This page records a search among 9 crystals of space group R3m for a minimum optical phonon frequency of 40.6 cm⁻¹ (tolerance 3.0 cm⁻¹). Calculations were done one by one with r2SCAN+D3(BJ) in the unnamed code. For each candidate, the mean nearest-neighbour distance from earlier calculations is as follows.

```
candidate    mean nearest-neighbour distance (Å)
Sc3ZnGaCdO8                                2.032
In2TeSe                                    2.741
InSbTeSe2                                  2.834
TiSe2                                      2.565
ZrSe2                                      2.708
CrO2                                       1.886
InSbSe3                                    2.755
TiS2                                       2.433
NbTe2                                      2.795
```

Among crystals of space group R3m, a larger mean nearest-neighbour distance has mostly gone with a lower minimum optical phonon frequency in earlier results, so I let that guide which candidate to try.

The search starts at TiSe2, whose minimum optical phonon frequency is 87.3 cm⁻¹. Since the result is above the target, I picked ZrSe2, with a larger mean nearest-neighbour distance of 2.708 Å. Its result is 80.7 cm⁻¹. Above the target, so I went to a larger mean nearest-neighbour distance. NbTe2 (2.795 Å) gives 100.8 cm⁻¹. The result for NbTe2 moved away from the target, against the rule of thumb, so mean nearest-neighbour distance is not all that counts. I continued the search. Since the result is above the target, I picked InSbTeSe2, with a larger mean nearest-neighbour distance of 2.834 Å. Its result is 42.2 cm⁻¹. That matches the target of 40.6 cm⁻¹ within the tolerance, so this crystal is the one, found after four runs.